The question is which of 13 crystals that contain magnesium has a formation energy of -1.854 eV/atom, within 0.100 eV/atom. The formation energy is calculated with SevenNet-0 in SevenNet, one candidate at a time.

Previously calculated values of the mean nearest-neighbour distance are shown below. Each row is one candidate.

| candidate | structure | mean nearest-neighbour distance (Å) |
|---|---|---|
| Ba4MgCdSn2 | R-3m | 3.6510 |
| MgZnO2 | I-42d | 1.9968 |
| Mg2ZnCd3Se6 | P2/m | 2.6432 |
| LiMg14Ti | Amm2 | 3.0929 |
| MgZrO3 | P4mm | 2.0331 |
| MgRuBiP | R3m | 2.5129 |
| MgSnAs2 | R3m | 2.6212 |
| Mg2SnSe3 | P-3m1 | 2.8189 |
| YMg2 | P6_3/mmc | 3.1476 |
| Mg7HgTe8 | Pm | 2.8145 |
| MgZnSnO4 | Imma | 2.0469 |
| MgZn2CdO4 | P-42m | 2.0355 |
| MgHfO3 | R-3 | 2.0459 |

Candidates are chosen with one trend in mind. In earlier results for crystals that contain magnesium, those with a larger mean nearest-neighbour distance mostly show a higher formation energy. For MgSnAs2, the first candidate, the formation energy is -0.289 eV/atom. The result is above the target. The next candidate should have a smaller mean nearest-neighbour distance. That is MgZnO2, at 1.9968 Å, which gives -2.057 eV/atom. The linear estimate for the mean nearest-neighbour distance is about 2.0685 Å. Of the remaining crystals, MgZnSnO4 is closest, at 2.0469 Å. The value is -1.906 eV/atom. The result is within the tolerance of the target. This crystal is the answer, found after three runs.